The question here is at which strain along [001] under uniaxial stress the band gap of WSnO5 (Pm) reaches 0.73 eV, within 0.02 eV. I answer it with calculations using PBE in CP2K. For reference, the settings that can be run are 0, +1.2, +2.4 and +3.6 %. Values in between cannot be computed directly.

I start at 0 %, which gives 0.76 eV. The value from the first run, taken at an end of the range, was too high. The settings left to try all lie on the same side of it. Of these, +2.4 % is next, with a result of 0.62 eV. The results at 0 % and +2.4 % bracket the target. A run at +1.2 %, between the two, gives 0.68 eV. Between 0 % and +1.2 % the result passes the target of 0.73 eV, but neither of these two neighbouring settings lands within the tolerance. The nearest result is 0.76 eV, from 0 %. A straight-line estimate puts the target at about +0.5 %.

Below is the full list of these runs, in the order in which they were run.

| strain (%) | band gap (eV) |
|---|---|
| 0 | 0.76 |
| 2.4 | 0.62 |
| 1.2 | 0.68 |